# Matching a wanted band gap within a set of films that contain lead

The task is to find a crystal with a band gap of 1.873 eV, within 0.200 eV. There are 11 films that contain lead to choose from. We calculate them one by one with PBE in Quantum ESPRESSO. Earlier calculations give the mean nearest-neighbour distance of each candidate. The table below lists them.

```
candidate,crystal structure,film,mean nearest-neighbour distance (Å)
PbSO3(010),P2_1/m,10.8 Å,1.74
HfAl2PbO6(11-20),P-3m1,5.2 Å,1.91
PbF2(001),Pnma,11.7 Å,2.40
SiGe2Pb(11-20),R3m,6.3 Å,2.49
SrPbF4(11-20),R-3m,4.2 Å,2.35
CsPbBr3(100),I4/mcm,8.3 Å,3.05
HfPbS3(010),Pnma,7.6 Å,2.45
CaAl2SiPb(11-20),P3m1,4.3 Å,2.66
CaMn2Pb2(100),I4/mmm,4.5 Å,2.92
Zr2SiPb(100),Pmn2_1,8.0 Å,2.75
SnPb4SeS4(100),I4mm,6.4 Å,2.67
```

Earlier results for films that contain lead show a pattern. Those with a larger mean nearest-neighbour distance mostly have a smaller band gap. We use this to choose the next candidate.

We begin with CaMn2Pb2(100) and obtain 0.000 eV. The result is too low. A crystal with a smaller mean nearest-neighbour distance should help. We choose SiGe2Pb(11-20), at 2.49 Å, and get 0.000 eV. Too low. We need a smaller mean nearest-neighbour distance, so we take HfAl2PbO6(11-20) (1.91 Å). It gives 2.030 eV. The result is close enough to 1.873 eV, and the search stops here.